Which of these 14 crystals that contain bromine has a band gap of 1.09 eV, to within 0.10 eV? We find out by calculating candidates one after another with PBEsol in VASP 6.6.1. Earlier calculations give the following formation energy for each candidate.

| candidate | structure | formation energy (eV/atom) |
|---|---|---|
| Ba2Hf2P3Br3 | P-6m2 | -1.2533 |
| Sr4H4Br3Cl | I4mm | -1.5382 |
| K3Mo2BrO7 | P6_3/mmc | -2.0868 |
| Cs2BaSnBr5Cl | Amm2 | -1.7358 |
| MnAgBr2 | R3m | -0.1057 |
| K4I2BrCl | I4/mmm | -1.6882 |
| Cs4GePb3Br12 | Im-3m | -1.3611 |
| KLaBrN | R3m | -1.4268 |
| CsGeI2Br | Pmmm | -1.0480 |
| Zn2AsBr | P3m1 | -0.3399 |
| Sr3Ru2Br2O5 | I4/mmm | -1.8538 |
| CsTiTlBr6 | P3m1 | -1.4162 |
| CsRb3Pb4Br12 | Im-3m | -1.3556 |
| CsRbBr2 | P-3m1 | -1.8544 |

Earlier results for crystals that contain bromine show that a higher formation energy mostly goes with a smaller band gap. We use that to guide the choice.

1. The first candidate is Ba2Hf2P3Br3, and its band gap comes out at 0.00 eV.
2. Below target, so on to K4I2BrCl, where the formation energy is lower (-1.6882 eV/atom). It gives 3.54 eV.
3. A straight line through the last two results puts the target at a formation energy of about -1.3872 eV/atom. Of the crystals left, Cs4GePb3Br12 comes nearest, at -1.3611 eV/atom, and it gives 1.15 eV.

The search is done, since this crystal is the match. Total: three runs.